This section determines the biaxial strain in the (0001) plane for which Ge (P6_3/mmc) attains a mean nearest-neighbour distance of 2.447 Å, to within 0.002 Å, using PBEsol calculations in GPAW. Only the settings -0.75, 0, +0.75 and +1.5 % are available for the runs.

The first calculation, at +0.75 %, gives 2.469 Å. Stretching a crystal usually moves its atoms apart, as is known from physics. With the current value too high, this fixes the side on which the next setting lies, and -0.75 % was therefore run. Its result was 2.446 Å.

This is close enough to the target to end the search, which took two runs in total. By interpolation between the calculated results, exactly 2.447 Å would correspond to a setting of about -0.685 %.